### Finding the biaxial strain in the (001) plane that gives SiGe (zinc blende) a chosen density

We want to know at which biaxial strain in the (001) plane the density of SiGe (zinc blende) comes to 4.115 g/cm³, allowing a deviation of 0.005 g/cm³. Calculations with LDA in CP2K give the answer. Calculations are available at -1, -0.5, 0, +0.5 and +1 % and at no other settings.

The search begins with a run at 0 %, which gives 4.062 g/cm³.

We know that stretching a crystal usually lowers its density. With the current value too low, this points to -0.5 % as the next setting, which gives 4.088 g/cm³.

The last two runs define a straight line, which crosses the target at about -1.02 %. At -1 %, the nearest available setting, the result is 4.115 g/cm³.

That is close enough to 4.115 g/cm³, and no further runs are needed.